### Search over strain along [010] under uniaxial stress for a target density in Sc6InN7 (Immm)

The aim is to find the strain along [010] under uniaxial stress that brings the density of Sc6InN7 (Immm) to 4.940 g/cm³, within 0.005 g/cm³. We answer this with PBE in VASP. The available settings are limited to -4.5, -3, -1.5 and 0 %.

At 0 %, the first calculation yields 4.870 g/cm³. So far the result is too low. From physics, stretching a crystal usually lowers its density. This points to -1.5 %, and the run gives 4.906 g/cm³. A straight line through the last two runs reaches the target at about -2.9 %. The nearest available setting is -3 %, which gives 4.942 g/cm³. The result meets the target of 4.940 g/cm³ within the tolerance, so the search stops after three runs.